We sought, among 12 crystals of space group R3, a crystal with a minimum optical phonon frequency of 143.59 cm⁻¹ to within 3.00 cm⁻¹. Candidates were calculated one after another with MACE-MPA-0 using MACE.

Values of the volume per atom from earlier calculations are collected for all candidates in the following table.

\begin{tabular}{lr}
\hline
candidate & volume per atom (Å³) \\
\hline
AlGa4InP6 & 21.87 \\
La2ScInO6 & 14.27 \\
LuScAl2O6 & 10.63 \\
Co3PtSi4 & 11.70 \\
FeNi2AsO6 & 10.02 \\
LaAl2GaO6 & 10.70 \\
TiAl3O6 & 9.17 \\
Y2ScInO6 & 13.69 \\
GaIn3S6 & 21.65 \\
TiBe2GeO6 & 9.69 \\
MgHf2ZnO6 & 11.85 \\
La2LuAlO6 & 14.03 \\
\hline
\end{tabular}

Among crystals of space group R3, a larger volume per atom has mostly been found together with a lower minimum optical phonon frequency in earlier results, and the selection of candidates was guided accordingly.

For GaIn3S6, the first candidate, the calculation yields 57.56 cm⁻¹. Since the result is too low, Y2ScInO6, whose volume per atom is smaller at 13.69 Å³, was calculated next, giving 141.86 cm⁻¹. As this value matches the target within the tolerance, the search ends with this crystal, after two runs in total.